The density of V2GaC (P6_3/mmc) should come to 6.920 g/cm³, within 0.020 g/cm³. Runs with HSEsol in the unnamed plane-wave code search for the biaxial strain in the (10-10) plane that gives it. Runs are possible only at -2.4, -1.2, 0, +1.2 and +2.4 %.

The search starts at 0 %, which gives 6.729 g/cm³. Because stretching a crystal usually lowers its density, a value that is too low points to -2.4 % as the next setting. It gives 6.963 g/cm³.

The target lies between the results at -2.4 % and 0 %, so the next run is at -1.2 %, between them: 6.847 g/cm³. Between the neighbouring settings -2.4 % and -1.2 % the result crosses the target 6.920 g/cm³, yet both miss the tolerance. -2.4 % is the closest, at 6.963 g/cm³, and a straight line between the two results meets the target at roughly -2.0 %.